The search is for one of 11 films that contain magnesium with a band gap of 4.03 eV, give or take 0.20 eV. Each candidate is calculated in turn with r2SCAN in the unnamed plane-wave code.

Previous calculations provide a starting point: the mean nearest-neighbour distance of each candidate, shown here.

```
candidate           crystal structure    film  mean nearest-neighbour distance (Å)
La2MgHfO6(11-20)                  R-3   8.6 Å                                 2.08
MgTiO3(0001)                      R-3  18.5 Å                                 1.89
Mg2InCuS4(100)                  I-42m  11.2 Å                                 2.38
BaMg2Ge2(100)                  I4/mmm   9.2 Å                                 2.80
MgPd2Pt5(100)                  I4/mmm   5.8 Å                                 2.71
MgSc(110)                   CsCl type  10.1 Å                                 3.10
Mg2Cd2HgTeSe4(100)                 C2   4.8 Å                                 2.53
MgBi2O6(100)                 P4_2/mnm   9.7 Å                                 2.05
MgZn3O4(010)                       Cm   6.5 Å                                 1.90
La2MgMnO6(11-20)                  R-3   5.5 Å                                 1.96
MgCdSe2(11-20)                    R3m   8.6 Å                                 2.55
```

Previous results give us a rule of thumb for films that contain magnesium. When their mean nearest-neighbour distance is larger, their band gap is mostly smaller, and this guides the choice.

Our first calculation, for Mg2Cd2HgTeSe4(100), gives 1.65 eV.

That is too low, so the next pick has a smaller mean nearest-neighbour distance: MgTiO3(0001), at 1.89 Å. It gives 4.03 eV.

So this is the crystal we set out to find, and it took two runs to get there.